The question here is at which biaxial strain in the (001) plane the density of states near the Fermi level of Ir2Si2Ge (I4/mmm) reaches 0.367 states/eV per atom, within 0.004 states/eV per atom, and we answer it with r2SCAN calculations in the unnamed plane-wave code. We're limited here, because the only settings available for a run are 0, +0.75, +1.5 and +2.25 %.

Beginning at 0 %, the result is 0.351 states/eV per atom. An extreme setting was tried first, and its value is too low. The search therefore moves to the remaining side, starting with +1.5 %, which yields 0.397 states/eV per atom. A straight line through the last two runs reaches the target at about +0.52 %. The nearest setting we can use is +0.75 %, and it gives 0.369 states/eV per atom. This lands close enough to 0.367 states/eV per atom, so we are done after three runs.

The following table lists each of these runs, from the first one to the last.

| strain (%) | DOS within 0.2 eV of the Fermi level (states/eV per atom) |
|---|---|
| 0 | 0.351 |
| 1.5 | 0.397 |
| 0.75 | 0.369 |